We look for a formation energy of -3.45 eV/atom, within 0.10 eV/atom, among 9 crystals of space group P4_2/nmc. One crystal is calculated at a time. The method is MACE-MPA-0, and the program is MACE 0.3.16. Previously calculated values of the volume per atom are shown below. Each row is one candidate.

```
candidate  volume per atom (Å³)
NaClO4                    14.81
NaAlH4                    13.00
ZrO2                      11.76
HfO2                      11.25
Cd3P2                     24.61
Hg3P2                     25.58
ZrSe2                     24.33
SnO2                      11.77
ZrS2                      21.05
```

Candidates are chosen with one trend in mind. In earlier results for crystals of space group P4_2/nmc, those with a larger volume per atom mostly show a higher formation energy. The first crystal tried is Hg3P2, with a formation energy of 0.23 eV/atom. The value is too high. The next crystal, HfO2, has a smaller volume per atom of 11.25 Å³. The result is -3.69 eV/atom. From a straight line through the last two results, the volume per atom should be about 12.13 Å³. SnO2, with 11.77 Å³, is the nearest one left. It gives -1.67 eV/atom. This is too high. So a crystal with a smaller volume per atom is next: ZrO2, with 11.76 Å³. It gives -3.49 eV/atom. The search is complete after four runs. This crystal meets the target.